Finding the biaxial strain in the (11-20) plane that sets the density of Zn2SeS (P3m1)

The goal is a density of 4.56 g/cm³ for Zn2SeS (P3m1), within 0.01 g/cm³. We vary the biaxial strain in the (11-20) plane and calculate with Stillinger-Weber in LAMMPS. Calculations are available only at 0, +1, +2 and +3 %.

A first run at +1 % yields 4.65 g/cm³. Because stretching a crystal usually lowers its density, a result that is too high points to +3 %. That setting gives 4.56 g/cm³. The result lies within the tolerance. The search ends after two runs.